**Tuning of the volume per atom of Zr3VN4 (Pm-3m) by biaxial strain in the (001) plane**

For Zr3VN4 (Pm-3m), the biaxial strain in the (001) plane giving a volume per atom of 11.632 Å³ within 0.010 Å³ is located with SevenNet-l3i5 calculations in SevenNet 0.13.0. Only -0.5, 0, +0.5 and +1 % are supported as settings for new runs.

At 0 %, a value of 11.709 Å³ is obtained. It is known that stretching a crystal usually gives it more volume. With the current value too high, −0.5 % was therefore chosen next, and 11.627 Å³ was obtained. Since the target is reached within the tolerance, the search is complete.